## Adjustment of share of Sn replaced by Al to set the transverse speed of sound of SrLiSn (P6_3/mmc)

Target: transverse speed of sound of SrLiSn (P6_3/mmc) equal to 2.303 km/s ± 0.020 km/s, varying the share of Sn replaced by Al. Method: SevenNet-l3i5, run in SevenNet. The set of permitted settings is restricted to 25, 50, 75 and 100 %.

A first calculation at 25 % returns 1.952 km/s.

With 75 %, the next run gives 2.138 km/s. This setting was chosen because the first run, made at the outermost available setting, gave a value below the target, which leaves settings on one side only.

Since the value approached the target without reaching it, the setting is moved further, to 100 %, giving 2.312 km/s.

With this result the target of 2.303 km/s is reached within the tolerance, and the search stops.